## Choosing among crystals of space group C2 by effective hole mass

Among 11 crystals of space group C2, which one has an effective hole mass of 2.0 mₑ, to within 0.1 mₑ? Each candidate is calculated in turn with LDA, using VASP. From previous calculations we already know the minimum direct gap of each candidate. These values are collected in the following table.

```json
[
  {"candidate": "Al2Cu2Se3S", "minimum direct gap (eV)": 1.21},
  {"candidate": "Li2In2Se3S", "minimum direct gap (eV)": 1.66},
  {"candidate": "LaYNb2O8", "minimum direct gap (eV)": 3.67},
  {"candidate": "Si3GeO8", "minimum direct gap (eV)": 4.81},
  {"candidate": "Ga2Cu2Se3S", "minimum direct gap (eV)": 0.39},
  {"candidate": "Si5SnC6", "minimum direct gap (eV)": 1.49},
  {"candidate": "Mg5CdTe6", "minimum direct gap (eV)": 1.13},
  {"candidate": "ZnGe2SnO7", "minimum direct gap (eV)": 2.19},
  {"candidate": "YScTa2O8", "minimum direct gap (eV)": 3.80},
  {"candidate": "B3AsO6", "minimum direct gap (eV)": 5.02},
  {"candidate": "Si2SnO6", "minimum direct gap (eV)": 3.55}
]
```

For crystals of space group C2, previous calculations suggest that the minimum direct gap and the effective hole mass tend to rise together. We choose the next candidate on that basis.

1. Our first candidate, Si3GeO8, gives 2.3 mₑ.
2. To bring the value down, we pick a crystal with a smaller minimum direct gap: YScTa2O8, at 3.80 eV. This gives 2.0 mₑ.

As this falls within the tolerance, the search ends with this crystal, after two runs in total.